### Search of crystals that contain oxygen for a given minimum direct gap

Which of 9 crystals that contain oxygen has a minimum direct gap of 9.84 eV, within 0.20 eV? Candidates are calculated one by one with GLLB-SC in GPAW 26.7.0. Geometry came from a prior PBE relaxation. Candidates with their known mean atomic mass:

| candidate | structure | mean atomic mass (u) |
|---|---|---|
| SiO2 | P3_121 | 20.03 |
| Ba2PbO4 | I4/mmm | 77.98 |
| HfTi3O8 | P2 | 37.51 |
| Cd2SeSO8 | Amm2 | 38.65 |
| SrZrO3 | P4mm | 45.37 |
| MgZn2CdO4 | Pm | 41.43 |
| CaZnCd2O4 | Pm | 49.28 |
| Ga3InO6 | Cm | 42.00 |
| TiO2 | Fd-3m | 26.62 |

Guide for the selection: in earlier results for crystals that contain oxygen, mean atomic masses and minimum direct gaps mostly move in opposite directions.

First candidate: Ba2PbO4. Minimum direct gap: 3.00 eV.

The result is below target, so TiO2, with a lower mean atomic mass of 26.62 u, is next. It gives 5.64 eV.

This lies below the target. A crystal with a lower mean atomic mass is tried next: SiO2, at 20.03 u. The result is 9.92 eV.

The result is close enough to 9.84 eV, so this crystal is the one. Search finished.